# Finding a crystal with a set formation energy among crystals of space group P2/m

This search covers 13 crystals of space group P2/m and looks for a formation energy of -0.7114 eV/atom within 0.0500 eV/atom, using r2SCAN as implemented in VASP for one candidate after another. The table below lists the volume per atom of each candidate, taken from earlier calculations.

```
candidate,volume per atom (Å³)
Ge3TeSe2,23.65
Ga3SbP2,19.13
NiIrRu2Si8,14.49
CoCuAu2Sn4,19.89
Al8CoNi4Rh,13.13
IrMo3O8,11.24
InBi,30.08
Ti3Ta2Ru5,14.98
LiZnGa2,15.50
Al6Cu2Rh,16.22
FeNiPdPt,13.52
Ti8CN3,12.53
Y2Sc2AlInP6,20.26
```

A useful guide for crystals of space group P2/m: in earlier results, a larger volume per atom mostly came with a higher formation energy. We choose candidates with this in mind.

The first candidate is Ti8CN3. Its formation energy comes out as -1.3103 eV/atom. Below target, so we go to Ga3SbP2, whose volume per atom is larger at 19.13 Å³. Result: 0.0684 eV/atom. Fitting a straight line to the last two results gives an estimated volume per atom of 15.40 Å³. LiZnGa2, at 15.50 Å³, is the best match left. It yields -0.1315 eV/atom. To bring the value down we choose a smaller volume per atom: FeNiPdPt has 13.52 Å³ and gives -0.1219 eV/atom. With FeNiPdPt we went further from the target instead of closer. The volume per atom clearly does not decide everything, but we continue. To bring the value down we choose a smaller volume per atom: Al8CoNi4Rh has 13.13 Å³ and gives -0.7053 eV/atom. That meets the target of -0.7114 eV/atom within the tolerance, and the search stops here.